### Choice of a crystal with a prescribed minimum direct gap from crystals that contain tantalum

The question here is which of 12 crystals that contain tantalum has a minimum direct gap of 0.44 eV, within 0.10 eV. I calculated the minimum direct gap for one candidate at a time with RPBE in SIESTA 5.4.2.

The following table gives the known mean atomic mass for every candidate.

```
candidate           mean atomic mass (u)
TaIrO4 (P2_1/c)                     72.9
TaAlO4 (P-4m2)                      45.3
LiTaO3 (R3c)                        47.2
Ta3SbO10 (Pmm2)                     58.9
TaNbTl6O8 (Amm2)                   101.8
NaTaO3 (R-3)                        50.4
Cs2TaNbO6 (P4/mmm)                  63.6
Ba2TaAlO6 (Fm-3m)                   57.9
Ta2O5 (I4/mmm)                      63.1
Ta3VN4O4 (Cm)                       59.5
Ta2O5 (Cmmm)                        63.1
LiTaO3 (R-3)                        47.2
```

In earlier results for crystals that contain tantalum, those with a higher mean atomic mass mostly had a smaller minimum direct gap. I relied on this when choosing the next candidate.

1. I began with Ta3SbO10, which gave 1.10 eV.
2. To bring the value down, I chose Cs2TaNbO6, whose mean atomic mass is higher at 63.6 u. Its result was 1.34 eV.
3. Cs2TaNbO6 did not follow the expected trend, and its result lies further from the target. Factors other than the mean atomic mass evidently play a part. To bring the value down, I chose TaIrO4, whose mean atomic mass is higher at 72.9 u. Its result was 0.40 eV.

With this result inside the tolerance, this crystal is the one sought, found after three runs.